Using GLLB-SC in GPAW 26.7.0, we calculate the effective electron mass of 17 crystals that contain phosphorus one at a time until we find one at 0.625 mₑ, within 0.030 mₑ. We did not relax the structures with the same method. They had been relaxed with r2SCAN before these calculations.

Earlier calculations already give the minimum direct gap for every candidate. These values are collected here.

| candidate | minimum direct gap (eV) |
|---|---|
| Ba3AsPO8 (R3m) | 7.8 |
| CaP2C (R-3m) | 1.6 |
| GaAlP2 (R3m) | 3.0 |
| Ga2AsP (P3m1) | 1.7 |
| Ga3As2P (Cc) | 1.6 |
| K4HgP2 (R-3m) | 3.1 |
| Al3InAs2P2 (Pmm2) | 2.3 |
| AlIn3AsP3 (P3m1) | 1.3 |
| SrMg2AsP (P3m1) | 3.4 |
| GaP (zinc blende) | 3.0 |
| ZnSiAsP (Cc) | 2.0 |
| CaCdPF (P4/nmm) | 2.5 |
| Li2AsPS6 (Cm) | 3.1 |
| Ga7BP8 (Pm) | 1.8 |
| BPO4 (I-4) | 12.1 |
| GaIn3P4 (Amm2) | 1.3 |
| BP (zinc blende) | 4.1 |

Earlier results for crystals that contain phosphorus show that those with a larger minimum direct gap mostly have a larger effective electron mass. We use this to guide the choice of candidates.

The first candidate is Ga3As2P, and its effective electron mass comes out as 0.073 mₑ. The result is below the target, which points to a crystal with a larger minimum direct gap. Next is BP (4.1 eV), giving 0.317 mₑ. From a linear estimate through the last two points, the target corresponds to a minimum direct gap near 7.3 eV. The closest candidate left is Ba3AsPO8, at 7.8 eV, which yields 0.586 mₑ. Since the value is too low, we picked BPO4, which has a larger minimum direct gap of 12.1 eV. The result is 0.609 mₑ. That matches the target of 0.625 mₑ within the tolerance, and the search ends after four runs.